Here we have 8 crystals of space group R3m, and we want the one whose minimum direct gap is 1.908 eV, within 0.090 eV. We'll compute minimum direct gap candidate by candidate with GLLB-SC in GPAW. For the structures, we started from ones relaxed with r2SCAN.

Here's the mean atomic mass of each candidate, which we already know:

| candidate | mean atomic mass (u) |
|---|---|
| BaPH | 56.4 |
| ScGe3H3O6 | 27.8 |
| BeHgS2 | 68.4 |
| Ba3AsPO8 | 49.7 |
| Cd2TeSe | 107.8 |
| HfGe2N4 | 54.3 |
| WSiSn2O8 | 48.1 |
| Tl3BiSe3 | 151.3 |

Looking at earlier results for crystals of space group R3m, we see that a higher mean atomic mass usually comes with a smaller minimum direct gap. That tells us where to look. The first candidate is BaPH, which gives 2.463 eV. Too high. Next is Cd2TeSe, whose mean atomic mass is higher at 107.8 u, and it gives 0.760 eV. A linear estimate from the last two runs points to a mean atomic mass of around 73.2 u. So next is BeHgS2, at 68.4 u, and the result is 1.845 eV. So the search stops here: this crystal is the one, found after three runs.